Here I try to find, out of 12 films with (11-20) faces, one whose ionisation energy is 5.536 eV within 0.060 eV. Each candidate is calculated separately with RPBE in VASP 6.6.1. The geometries used here had been relaxed with PBEsol in advance.

For each candidate, the band gap is available from earlier calculations:

<table>
<tr><th>candidate</th><th>crystal structure</th><th>film</th><th>band gap (eV)</th></tr>
<tr><td>SnPb2Se3(11-20)</td><td>P-3m1</td><td>8.5 Å</td><td>0.809</td></tr>
<tr><td>AlIn2P2N(11-20)</td><td>P3m1</td><td>5.8 Å</td><td>0.719</td></tr>
<tr><td>CdPbSe2(11-20)</td><td>R-3m</td><td>8.3 Å</td><td>1.133</td></tr>
<tr><td>Al2InAsP2(11-20)</td><td>P3m1</td><td>8.0 Å</td><td>1.350</td></tr>
<tr><td>InN(11-20)</td><td>wurtzite</td><td>3.5 Å</td><td>1.107</td></tr>
<tr><td>Ga2SbAs(11-20)</td><td>R3m</td><td>8.3 Å</td><td>0.825</td></tr>
<tr><td>LiNbO3(11-20)</td><td>R3c</td><td>10.3 Å</td><td>3.132</td></tr>
<tr><td>GaBP2(11-20)</td><td>P3m1</td><td>3.5 Å</td><td>1.307</td></tr>
<tr><td>Zn2SeS(11-20)</td><td>R3m</td><td>7.8 Å</td><td>2.349</td></tr>
<tr><td>AlCuO2(11-20)</td><td>P6_3/mmc</td><td>7.1 Å</td><td>1.577</td></tr>
<tr><td>ScAgS2(11-20)</td><td>R3m</td><td>7.4 Å</td><td>1.739</td></tr>
<tr><td>AlGaBi2(11-20)</td><td>P3m1</td><td>6.7 Å</td><td>0.156</td></tr>
</table>

I chose candidates with this in mind: among films with (11-20) faces, earlier results show that the ionisation energy is mostly higher where the band gap is larger. I start with LiNbO3(11-20), whose ionisation energy comes out at 6.789 eV. Since the value is above the target, I choose ScAgS2(11-20), whose band gap is smaller at 1.739 eV. Its result is 5.540 eV. This is the crystal I was looking for.